For AlRuBi2O6 (R-3), we searched for the biaxial strain in the (0001) plane at which the density equals 8.66 g/cm³ to within 0.01 g/cm³, using MACE-MPA-0 as implemented in MACE 0.3.16. The setting can take only the values 0, +0.5, +1 and +1.5 %, and no other values were available for the calculations.

We started at 0 %, which gives 8.84 g/cm³. Our value is too high. We know that stretching a crystal usually lowers its density, so the next setting to try is +1 %, and it yields 8.72 g/cm³. The linear estimate based on the last two runs is about +1.50 %. At +1.5 %, the nearest setting available, the result is 8.66 g/cm³. The result falls within the tolerance, which completes the search after three runs.